## A search over pressure for a chosen volume per atom of Ge3SnTe2S2 (P4/mmm)

To find the pressure at which Ge3SnTe2S2 (P4/mmm) had a volume per atom of 24.778 Å³, within 0.040 Å³, a series of r2SCAN calculations was run in VASP 6.6.1. The calculations were restricted to the settings 0, 0.5, 1, 1.5 and 2 GPa, and no other values were accessible.

A first run was made at 1 GPa and gave 24.549 Å³. The result up to this point had been too low. As pressure lowers the volume per atom, 0 GPa lay on the side that should correct this, and it gave 24.960 Å³. A straight line through the last two runs reached the target at about 0.44 GPa. The nearest available setting was 0.5 GPa, which gave 24.750 Å³. Since this fell within the tolerance, the search stopped after three runs.